**Search over pressure for a target minimum direct gap in Mg4ZnCdO6 (P2/m)**

Calculations with PBEsol in GPAW determine at which pressure the minimum direct gap of Mg4ZnCdO6 (P2/m) comes to 2.70 eV within 0.03 eV. The available settings are limited to 0, 4, 8, 12 and 16 GPa.

At 0 GPa, the first calculation yields 2.54 eV. The result at the extreme setting lies below the target, which leaves settings on a single side. Of these, 4 GPa is the next to run, and it returns 2.68 eV. This value is within the tolerance, which ends the search.